Searching films with (001) faces for a chosen electron affinity

Target: an electron affinity of 3.706 eV, within 0.200 eV. The candidates are 10 films with (001) faces. We run PBE calculations in GPAW, one crystal after another. We already have band gaps for all candidates from earlier calculations. They are listed below.

| candidate | crystal structure | film | band gap (eV) |
|---|---|---|---|
| ZnSnO3(001) | C2/m | 18.0 Å | 1.3 |
| NaF(001) | rock salt | 11.7 Å | 5.7 |
| AlPO4(001) | P2_1 | 4.5 Å | 5.5 |
| TiO2(001) | Pbcn | 7.4 Å | 2.1 |
| Na3HF2(001) | C2/m | 12.7 Å | 3.9 |
| BiSeCl(001) | Pnma | 7.8 Å | 1.8 |
| GeO2(001) | P4_2/mnm | 8.7 Å | 0.4 |
| KNaTe(001) | Pnma | 18.7 Å | 1.8 |
| KF(001) | rock salt | 13.5 Å | 5.2 |
| BiAsO4(001) | I4_1/a | 5.9 Å | 2.5 |

For films with (001) faces, earlier results link band gap and electron affinity. As the band gap rises, the electron affinity usually falls. The choice follows that link.

Candidate 1 is ZnSnO3(001). It gives 6.322 eV. This is too high. So we pick a crystal with a larger band gap: Na3HF2(001), at 3.9 eV. It gives 0.774 eV. Drawing a straight line through the last two results gives a band gap of about 2.5 eV. We pick BiAsO4(001), whose band gap of 2.5 eV is closest. It gives 4.738 eV. After three runs, the search ends without a match. The results point to a band gap between 2.5 eV and 3.9 eV for the wanted crystal. No candidate left to try has a band gap in that window. The nearest value came from BiAsO4(001), with 4.738 eV.